Calculations with PBEsol in GPAW show at which pressure the density of Ti2TaVSi4 (Pmm2) comes to 6.87 g/cm³, within 0.03 g/cm³. The calculations can be done at 0, 4, 8, 12 and 16 GPa only.

The search begins at 0 GPa, with a result of 6.42 g/cm³.
A value that is too low calls for a change of setting. Since pressure raises the density, the change went toward 8 GPa. This gave 6.73 g/cm³.
The last two runs suggest, on a straight line, about 11.6 GPa. So the next run is at 12 GPa, the nearest setting. It gives 6.87 g/cm³.
The result lies within the tolerance. No further runs are needed.